Which of these 12 crystals that contain aluminium reaches a minimum direct gap of 6.68 eV (within 0.20 eV)? We check one candidate after another with rSCAN calculations in VASP. Earlier calculations give the volume per atom for each candidate:

```
candidate         volume per atom (Å³)
AlGaInSb3 (P3m1)                  31.2
AlIn3N4 (P-43m)                   14.1
AlGaCu2Se4 (I-4)                  21.7
AlAs (wurtzite)                   22.9
MgAl2C2 (P-3m1)                   11.3
Al3GaAs2P2 (R3m)                  21.6
AlHO2 (Pnma)                       7.3
GaAlN2 (P3m1)                     10.9
Al4SbAs2P (Pmm2)                  23.7
AlIn2N3 (P3m1)                    13.8
AlBN2 (Cm)                         8.1
GaAlP2 (P3m1)                     20.3
```

For crystals that contain aluminium, earlier results suggest that the volume per atom and the minimum direct gap tend to move in opposite directions: a larger volume per atom mostly means a smaller minimum direct gap. That guides which candidate to try.

Our first calculation is for GaAlN2. The result is 3.42 eV. That is too low, so we pick a crystal with a smaller volume per atom next: AlHO2, whose volume per atom is 7.3 Å³. It gives 6.73 eV. The result falls inside the tolerance, so this crystal is the one we were after.